The question here is at which strain along [100] under uniaxial stress the volume per atom of HfTiSi4 (Amm2) reaches 14.87 Å³, within 0.01 Å³, and we answer it with PBEsol calculations in VASP 6.6.1. We're limited here, because the only settings available for a run are -1, 0, +1 and +2 %.

Our opening run at 0 % yields 14.92 Å³.

What we have so far is too high. Physics helps here: stretching a crystal usually gives it more volume. Following that, the next setting is -1 %, and it gives 14.86 Å³. That is close enough, and with two runs made the search is finished.